### Search over share of Te replaced by Se for a target lattice parameter a of TaVTe8 (P422)

Calculations with PBE in GPAW are used to find the share of Te replaced by Se at which the lattice parameter a of TaVTe8 (P422) comes to 5.94 Å, within 0.03 Å. Runs are possible at 0, 37.5, 50, 87.5 and 100 % and at no other settings.

A first run was made at 87.5 %, giving 6.01 Å. This value is too high, and from a single run the direction of the correction cannot be told, so a second run was made at 50 %. It gave 6.26 Å. According to a straight line through the last two points, the target lies at about 98 %. A run at the nearest setting, 100 %, yielded 5.92 Å. This agrees with the target of 5.94 Å within the tolerance. The search is therefore completed, after three runs.